This page follows a search among 12 point defects in crystals that contain gallium for a defect formation energy of 5.920 eV, within 0.200 eV. Each candidate gets its own r2SCAN calculation in the unnamed code.

The table below lists the maximum shift of a host atom of each candidate from earlier calculations.

```
candidate    crystal structure                                               defect  max. shift of a host atom (Å)
Al2GaInN4                P-42m                  Al-on-In antisite, cell of 32 atoms                            0.2
Ga2InP3                 P6_3mc    Ga-on-P antisite (next to 4 Ga), cell of 36 atoms                            0.1
Ga4BSb2As3                 R3m     B-on-Ga antisite (site 1 of 4), cell of 40 atoms                            0.2
Al2Ga2GeO8                C2/m  O vacancy (next to 2 Al and 1 Ge), cell of 25 atoms                            0.2
GaInCu2O4                P-3m1                  Ga-on-Cu antisite, cell of 32 atoms                            0.1
BaGa6Ag                 P4/mmm                         Ag vacancy, cell of 31 atoms                            0.2
GaBO3                     R-3c                     H interstitial, cell of 41 atoms                            0.2
Ga4In3As2P5                 Cm    As-on-Ga antisite (site 2 of 4), cell of 28 atoms                            0.2
Ga4AsP3                   Amm2            P vacancy (site 2 of 2), cell of 31 atoms                            0.5
Ga3InSb4                  Amm2          Sb vacancy (next to 4 Ga), cell of 31 atoms                            0.6
Ga2In3As2P3               Imm2           In vacancy (site 2 of 3), cell of 29 atoms                            0.3
GaIn3N4                  P-43m                    In interstitial, cell of 33 atoms                            2.2
```

The choice of candidates follows earlier results for point defects in crystals that contain gallium, in which those with a larger maximum shift of a host atom mostly show a higher defect formation energy. We begin with the Sb vacancy in Ga3InSb4 and obtain a defect formation energy of 3.420 eV. The result is too low. Next comes the In interstitial in GaIn3N4, whose maximum shift of a host atom is larger at 2.2 Å, and it yields 6.044 eV. So this crystal is the one we look for, found after two runs.